I want to find which of 13 crystals that contain sulfur has a band gap of 1.4 eV, within 0.1 eV. I calculate the band gap one candidate at a time with HSEsol in VASP 6.6.1. The crystal structures were relaxed beforehand with PBEsol, not with the method used here. Below are the candidates with their known mean atomic mass.

| candidate | structure | mean atomic mass (u) |
|---|---|---|
| Co3GeSnS2 | R-3m | 61.8 |
| Eu3SO2 | P-3m1 | 86.7 |
| Mg2ZnCdSeS3 | Amm2 | 50.2 |
| ZnS | zinc blende | 48.7 |
| Mg2ZnHgTe2S2 | Cm | 79.2 |
| SnSO | P2_13 | 55.6 |
| Mg5ZnHg2Te4S4 | P1 | 76.7 |
| CuAsS2 | P3m1 | 50.6 |
| ScSnSbS4 | I-4m2 | 59.1 |
| Pb4Te2SeS | C2/m | 149.4 |
| Na2SO4 | Cmcm | 20.3 |
| HgS | zinc blende | 116.3 |
| Ga2CdS4 | I-4 | 54.3 |

Earlier results for crystals that contain sulfur show that those with a higher mean atomic mass mostly have a smaller band gap. I use this to guide the choice.

The first run, on SnSO, gives 0.9 eV. Too low, so I move to a lower mean atomic mass and pick ZnS (48.7 u). The result is 3.3 eV. To bring the value down I go to a higher mean atomic mass: Ga2CdS4 at 54.3 u gives 3.3 eV. I am closing this search without a match. From the results so far and the rule that guided the search, the crystal I am looking for should have a mean atomic mass between 54.3 u and 55.6 u, but none of the untried candidates falls in that range. The closest result was that of SnSO, at 0.9 eV.